### Screening crystals that contain strontium by maximum zone-centre phonon frequency without LO shift

One at a time, 11 crystals that contain strontium are calculated with PET-OMAD-S in UPET 0.3.1 until one has a maximum zone-centre phonon frequency without LO shift of 131.7 cm⁻¹, within 20.0 cm⁻¹.

Values of mean nearest-neighbour distance for the candidates come from earlier calculations and are given below.

```
candidate    structure  mean nearest-neighbour distance (Å)
SrCdHg2        Heusler                                 3.19
BaSrHgBi2         P3m1                                 3.21
BaSrHgP2          P3m1                                 2.88
SrSiAs              R3                                 2.68
SrHfO3          P4/mbm                                 2.17
SrTaP2Cl          Ima2                                 2.50
Sr2TiO4         I4/mmm                                 2.10
SrAgP         P6_3/mmc                                 2.76
Sr2Zr2P3Cl3       Amm2                                 2.63
Sr2Hf2Pb2Bi         Cc                                 3.01
SrSi              Cmcm                                 2.84
```

In earlier results for crystals that contain strontium, the maximum zone-centre phonon frequency without LO shift was mostly lower where the mean nearest-neighbour distance was larger. This rule, limited to crystals that contain strontium, informs the selection.

The first candidate is SrHfO3, with a maximum zone-centre phonon frequency without LO shift of 776.8 cm⁻¹. Above the target, so the search moves to a larger mean nearest-neighbour distance. SrCdHg2, with 3.19 Å, gives 126.7 cm⁻¹. Having found the crystal that meets the target, the search stops after two runs.